Finding a crystal with a chosen maximum atomic spin moment among films with (100) faces

For a set of 9 films with (100) faces, the task is to find one with a maximum atomic spin moment of 1.28 μB, within 0.07 μB. Candidates are calculated one by one with vdW-DF-C09 in SIESTA 5.4.2. The calculations used crystal structures that had been relaxed beforehand with PBEsol.

For each candidate, the density of states near the Fermi level was already available from earlier calculations:

| candidate | crystal structure | film | DOS within 0.2 eV of the Fermi level (states/eV per atom) |
|---|---|---|---|
| Ni3AuPd2(100) | – | 13 Å, Au at the surface | 1.468 |
| TaCrO4(100) | Cmmm | 6.5 Å | 0.455 |
| NiPd(100) | – | 13 Å, Pd at the surface | 1.624 |
| VSnO4(100) | Cmmm | 9.7 Å | 0.194 |
| NiCu(100) | C2/m | 4.0 Å | 1.148 |
| Ni3Pd2Pt(100) | – | 13 Å, Pt at the surface | 1.712 |
| MnGaNi2(100) | I4/mmm | 7.5 Å | 0.754 |
| LaFeSi(100) | P4/nmm | 6.1 Å | 1.020 |
| Ni3CuPd2(100) | – | 13 Å, Cu at the surface | 1.466 |

The choice was guided by earlier results for films with (100) faces, among which those with a higher density of states near the Fermi level mostly have a smaller maximum atomic spin moment.

For the first candidate, NiCu(100), the result is 0.36 μB.

This is too low, so a crystal with a lower density of states near the Fermi level is next: MnGaNi2(100), whose density of states near the Fermi level is 0.754 states/eV per atom. It gives 3.91 μB.

From a straight line through the last two results, the target should lie at a density of states near the Fermi level of about 1.046 states/eV per atom. LaFeSi(100), at 1.020 states/eV per atom, is the nearest of those left and gives 1.30 μB.

This is within the tolerance, and the search ended after three runs with this crystal.